# Finding a crystal among films with (100) faces that contain germanium that has the wanted ionisation energy

This entry follows a search through 10 films with (100) faces that contain germanium for an ionisation energy of 4.7 eV, within 0.1 eV. Each candidate is calculated in turn with LDA, using CP2K. The structures used here come from an earlier relaxation with PBEsol. From earlier calculations, the candidates have the following values of band gap:

\begin{tabular}{lrrr}
\hline
candidate & crystal structure & film & band gap (eV) \\
\hline
SiGe4(100) & C2/m & 5.7 Å, H-capped & 1.639 \\
Si5Ge3C2(100) & Imm2 & 3.5 Å & 0.691 \\
GeO2(100) & Pbcn & 6.5 Å & 1.814 \\
SiGeO4(100) & Cmmm & 9.1 Å & 2.365 \\
Si2GeC(100) & Pmn2\_1 & 10.2 Å & 0.285 \\
SiGeN2O(100) & P2\_1 & 4.8 Å & 2.749 \\
TiGeO4(100) & Cmmm & 6.4 Å & 2.495 \\
MgGeO3(100) & C2/m & 21.3 Å & 1.851 \\
Ag2GeS3(100) & Cmc2\_1 & 11.7 Å & 0.968 \\
Si2Ge3Sn(100) & I-4m2 & 6.1 Å, H-capped & 1.095 \\
\hline
\end{tabular}

In earlier results for films with (100) faces that contain germanium, the ones with a larger band gap have mostly had a higher ionisation energy too. We use this to pick the next candidate.

The first candidate is Si2Ge3Sn(100), with an ionisation energy of 4.4 eV.

Too low. We move to a larger band gap and try SiGe4(100) (1.639 eV), which gives 4.8 eV.

That matches the target of 4.7 eV, so the search ends here.